### Choosing among crystals of space group Pm-3m to match a set maximum zone-centre phonon frequency without LO shift

The aim is to find a crystal among 11 crystals of space group Pm-3m whose maximum zone-centre phonon frequency without LO shift is 455.03 cm⁻¹, accurate to 20.00 cm⁻¹. Candidates are run one at a time with r2SCAN in the unnamed code. We already have the volumes per atom of all the candidates from earlier work:

```json
[
  {"candidate": "NbSi3N4", "volume per atom (Å³)": 10.021},
  {"candidate": "Ti3InC", "volume per atom (Å³)": 15.153},
  {"candidate": "SrCd3O4", "volume per atom (Å³)": 14.018},
  {"candidate": "Zr4Se3S", "volume per atom (Å³)": 19.863},
  {"candidate": "Ti3InN4", "volume per atom (Å³)": 10.355},
  {"candidate": "Ti3AlC", "volume per atom (Å³)": 14.471},
  {"candidate": "Ba3SrTe4", "volume per atom (Å³)": 42.596},
  {"candidate": "Ti3CdC", "volume per atom (Å³)": 15.055},
  {"candidate": "Ti3AlGe", "volume per atom (Å³)": 20.128},
  {"candidate": "CoPd3Si8", "volume per atom (Å³)": 14.909},
  {"candidate": "Y3ZnN", "volume per atom (Å³)": 21.630}
]
```

For crystals of space group Pm-3m, previous results suggest that the maximum zone-centre phonon frequency without LO shift is usually lower when the volume per atom is larger. This steers the search. For Y3ZnN, the first candidate, the calculated maximum zone-centre phonon frequency without LO shift is 381.14 cm⁻¹. The result is too low. Choosing a smaller volume per atom, we take Zr4Se3S, whose volume per atom is 19.863 Å³, and get 231.29 cm⁻¹. With Zr4Se3S, the result moves further from the target rather than closer, so the volume per atom alone cannot guide the search. We keep going. Since the value is too low, a crystal with a smaller volume per atom comes next. That is NbSi3N4, at 10.021 Å³, and it yields 519.67 cm⁻¹. The linear estimate from the last two results is a volume per atom of about 12.227 Å³. The closest remaining candidate is SrCd3O4, at 14.018 Å³, which gives 448.94 cm⁻¹. That matches the target of 455.03 cm⁻¹, and the search stops after four runs.